Tuning BP (zinc blende) to a target lattice thermal conductivity at 300 K by way of the biaxial strain in the (001) plane

This search looks for the biaxial strain in the (001) plane that brings the lattice thermal conductivity at 300 K of BP (zinc blende) to 413.4 W/(m K), within 9.0 W/(m K), using PET-OMat-S in UPET 0.3.1. Possible settings: -2.4, -1.2, 0, +1.2 and +2.4 % only.

Starting at +1.2 %: 370.9 W/(m K). Too low, with no direction known from one run. Second run at −1.2 %: 464.0 W/(m K).

The last two runs give a linear estimate of about +0.1 %. Nearest available: 0 %, with 409.3 W/(m K). Target reached within the tolerance after three runs, so no further runs are needed.